At what biaxial strain in the (0001) plane does the density of Ga2SbP (R3m) reach 5.012 g/cm³, within 0.020 g/cm³? Calculations with revTPSS in VASP 6.6.1 answer this. Runs are available only at -3, -2, -1 and 0 %.

Starting at −2 % gives a value of 5.121 g/cm³. The value so far is too high. It is known that stretching a crystal usually lowers its density. The next setting is therefore 0 %. It gives 4.966 g/cm³.

By a straight line through the last two results, the target lies at about −0.6 %. −1 % is the nearest setting that can be used. It gives 5.042 g/cm³. Between −1 % and 0 % there is no further setting. The target of 5.012 g/cm³ lies between their two results. Each misses it by more than the tolerance. The closer is −1 %, giving 5.042 g/cm³. A linear estimate places the target near −0.6 %.